The task is to determine the strain along [100] under uniaxial stress at which the transverse strain of Sc7AlN8 (C2/m) reaches -0.28 %, within 0.05 %. This is addressed by calculations with PBEsol in VASP. Calculations are available only at the following settings: -2.4, -1.2, +1.2 and +2.4 %.

At -1.2 %, the initial run gives 0.27 %. At this stage the result is too high. It is known that a crystal that is stretched in one direction usually shrinks across it. The search therefore moves to +2.4 %, where the value is -0.50 %. From a straight line through the previous two points, the target should be reached at roughly +1.4 %. The next run, at +1.2 %, gives -0.26 %. This is within the tolerance of the target, and the search ends.